Screening of crystals that contain arsenic for a target value of density

Among 12 crystals that contain arsenic, a crystal with a density of 3.9 g/cm³ ± 0.1 g/cm³ is sought. Candidates are calculated one after another using VASP 6.6.1 at the LDA level. For guidance, the mean atomic mass of every candidate, known in advance, is tabulated below.

```
candidate    structure  mean atomic mass (u)
Al2InBAs4          R3m                  59.9
AlGa2AsP4        P-4m2                  45.7
Al6SbAs5          P3m1                  54.9
Al3B5As8            Cm                  45.9
In6Sb2As3P        Pmm2                  99.0
Sc2AlAs3         P-6m2                  56.9
Li2Zn2AsP        P-4m2                  41.8
Al2GaSbAs2        P3m1                  65.9
ZnGeAsP     I2_12_12_1                  61.0
TaCrWAsP2           Cm                  92.3
NaAg2AsS4        I-42m                  55.2
Al2AsN          P4/mmm                  35.7
```

Among crystals that contain arsenic, a higher mean atomic mass has mostly been found together with a higher density in earlier results, and the search is guided accordingly.

A first calculation for Al2GaSbAs2 gave a density of 4.5 g/cm³. To bring the value down, the search moved to a lower mean atomic mass: Al2InBAs4, with 59.9 u, gave 4.6 g/cm³. The value obtained for Al2InBAs4 runs counter to the rule of thumb, indicating that the mean atomic mass is not all that matters. The search is therefore continued. Since the value was above the target, Al6SbAs5 was tried next, with a lower mean atomic mass of 54.9 u. The result was 3.9 g/cm³. This is within the tolerance of the target, so this crystal is the one sought, and the search was ended after three runs.